The target was a surface energy of 1.130 J/m², within 0.050 J/m², among 12 films with (111) faces. Calculations used PBEsol in VASP 6.6.1, one candidate at a time.

Earlier calculations had already given the mean nearest-neighbour distance for every candidate. These values are shown in the table.

```
candidate   crystal structure    film  mean nearest-neighbour distance (Å)
MnNi3(111)         Cu3Au type   8.1 Å                               2.4462
AuPd3(111)         Cu3Au type   9.1 Å                               2.7597
ZnPt3(111)         Cu3Au type   6.7 Å                               2.7041
Co3Au(111)         Cu3Au type   6.3 Å                               2.4435
TiPd3(111)         Cu3Au type   8.9 Å                               2.5864
LuGa3(111)         Cu3Au type   7.2 Å                               2.8443
PtSn2(111)           fluorite   7.4 Å                               2.7692
LaSn3(111)         Cu3Au type   5.5 Å                               3.1985
Mg3Pd(111)         Cu3Au type   4.8 Å                               2.7172
InAg3(111)         Cu3Au type   9.6 Å                               2.9012
NiAg3(111)         Cu3Au type  11.3 Å                               2.7138
CoSi2(111)           fluorite   6.2 Å                               2.2751
```

The choice of candidates followed a trend seen in earlier results for films with (111) faces: where the mean nearest-neighbour distance was larger, the surface energy was mostly lower.

For MnNi3(111), the first candidate, the result was 2.390 J/m². Too high. A larger mean nearest-neighbour distance was sought, and InAg3(111), at 2.9012 Å, gave 0.823 J/m². Linear estimate of the mean nearest-neighbour distance at the target: about 2.8121 Å. Nearest remaining candidate: LuGa3(111) (2.8443 Å). Result: 1.155 J/m². It matched 1.130 J/m² within the tolerance, which identified it as the crystal looked for. The search took three runs.